We searched for the strain along [0001] under uniaxial stress that gave MgZnO2 (P3m1) a density of 4.309 g/cm³, within 0.005 g/cm³. The calculations used PET-MAD-S 1.6 in UPET. The answer had to come from runs at -3, -1.5, 0, +1.5 and +3 %. Those were the only settings allowed.

A first run at 0 % came out at 4.285 g/cm³. Stretching a crystal usually lowers its density. The value so far was too low, so this fixed the side to search. We ran -3 % and obtained 4.330 g/cm³. A linear estimate put the target at about -1.6 %. The next run used -1.5 %, the nearest setting. Result: 4.308 g/cm³. The target of 4.309 g/cm³ was met at -1.5 %, with 4.308 g/cm³. That took three runs.

All runs described above are collected here, in the order in which they were done.

```
strain (%)  density (g/cm³)
0                     4.285
-3                    4.330
-1.5                  4.308
```